The pressure at which the volume per atom of MgZn3O4 (Pm) attains 11.57 Å³, within 0.02 Å³, was located by means of rigid-ion Morse calculations in LAMMPS. Runs are available at 0, 2, 4 and 6 GPa and at no other settings.

At 0 GPa, the initial run gave a value of 11.74 Å³. The next setting, 2 GPa, was selected on physical grounds: the value so far was too high, and pressure lowers the volume per atom. This run gave 11.57 Å³. With this value inside the tolerance, the search was concluded.